Screening crystals that contain tin by band gap

Question: which of 11 crystals that contain tin has a band gap of 3.0 eV, within 0.1 eV? The band gap is calculated with LAK in VASP 6.6.1, one candidate at a time. Relaxation of the structures was done first, with r2SCAN. Already known for every candidate is its mean atomic mass:

```
candidate           mean atomic mass (u)
Si2GeSnO8 (Pm)                        31
ZrSnSe4 (Cmmm)                        88
Ca2HfSnO6 (C2/m)                      47
TiSn3Te8 (R-3m)                      119
Sr2TiSnO6 (P4/mmm)                    44
Si7Sn9 (Cm)                           79
Ag3Au3Sn2 (Pmm2)                     144
Pd4Ge2SnPb (Pm)                      112
SiGe2SnO8 (Cmmm)                      35
BaSrTiSnO6 (Pmmm)                     49
TiSn3S8 (R-3m)                        55
```

Guide: among crystals that contain tin, earlier results link a higher mean atomic mass with a smaller band gap in most cases. Starting with TiSn3S8, the calculation gives 1.1 eV. Since the value is too low, the next candidate has a lower mean atomic mass: SiGe2SnO8, with 35 u. Result: 3.0 eV. This is the crystal sought, and the search stops here after two runs.